At which biaxial strain in the (110) plane does the Drude plasma energy of LaZn (CsCl type) reach 5.220 eV, within 0.006 eV? We answer this with PBEsol calculations in the unnamed plane-wave code. Runs can be carried out at -1.5, -1, -0.5 and 0 % but not in between or beyond these settings.

The search begins at -1 %, with a result of 5.154 eV. Since the result is too low and the direction is not yet known, a second run at -1.5 % is needed. It yields 5.220 eV. This meets the tolerance, and the search ends here, having taken two runs in total.